For MoB2 (P6/mmm), we look for the pressure that gives a basal-plane product of resistivity and mean free path of 5.40 ×10⁻¹⁶ Ω m² within 0.01 ×10⁻¹⁶ Ω m². Each run is a calculation with PBEsol in the unnamed code. The setup permits calculations at 0, 4, 8, 12 and 16 GPa, and no other values can be chosen.

We begin at 0 GPa and obtain 5.54 ×10⁻¹⁶ Ω m². An initial value above the target, obtained at the limit of the range, left settings on only one side to try. Next was 8 GPa: 5.45 ×10⁻¹⁶ Ω m². A linear estimate from the last two runs places the target near 12.4 GPa. We therefore run at 12 GPa, the closest setting available, and obtain 5.40 ×10⁻¹⁶ Ω m². This result lies within the tolerance of the target, and the search ends here.

A complete list of the runs, given in the order in which they were performed, appears in the table below.

| pressure (GPa) | basal-plane product of resistivity and mean free path (×10⁻¹⁶ Ω m²) |
|---|---|
| 0 | 5.54 |
| 8 | 5.45 |
| 12 | 5.40 |